**Locating the share of Te replaced by S at which ZnTe (zinc blende) attains a required density**

The aim here is to find the share of Te replaced by S for which ZnTe (zinc blende) has a density of 4.068 g/cm³, to within 0.080 g/cm³. Calculations were carried out with LAMMPS 22 Jul 2025 at the Stillinger-Weber level. Runs are available at 0, 25, 50, 75 and 100 % and at no other settings.

A calculation at 25 % gives a value of 5.382 g/cm³. This is too high, and since a single run does not indicate which direction to take, a second run was performed at 50 %. It gives 4.976 g/cm³.

This moves towards the target but does not reach it. Continuing in the same direction to 100 % yields 4.097 g/cm³. This meets the target within the tolerance, and the search is therefore complete.